The task is to find which of 13 crystals that contain barium has a mean nearest-neighbour distance of 3.5410 Å, within 0.0600 Å. Single-candidate runs with PBE in GPAW are used.

For all candidates the mean atomic mass is available in advance, as listed below.

| candidate | mean atomic mass (u) |
|---|---|
| BaPtSi (P2_13) | 120.2 |
| BaSr2Ru3O9 (P4/mmm) | 50.7 |
| BaZn2Ga2 (P4/nmm) | 81.5 |
| BaF2 (Pnma) | 58.4 |
| BaGeSO2 (P4/mmm) | 54.8 |
| BaPbBiSbS6 (Cm) | 86.8 |
| Ba3SrBiSb (Pmmm) | 138.4 |
| Ba2TaSnO6 (P4/mmm) | 67.0 |
| BaFe2As2 (I4/mmm) | 79.8 |
| Ba2Sb (I4/mmm) | 132.1 |
| Ba2Ti3PbO9 (P4/mmm) | 51.3 |
| BaSrZrSnO6 (I-4) | 53.1 |
| BaNi2GeSn (I4mm) | 89.2 |

The selection uses a trend seen in earlier results for crystals that contain barium: a higher mean atomic mass mostly comes with a larger mean nearest-neighbour distance.

1. BaSr2Ru3O9 is taken first. Result: 2.1488 Å.
2. Too low. Moving to a higher mean atomic mass, Ba3SrBiSb (138.4 u) is calculated next and gives 3.5865 Å.

With a deviation from 3.5410 Å inside the tolerance, this crystal is the one sought.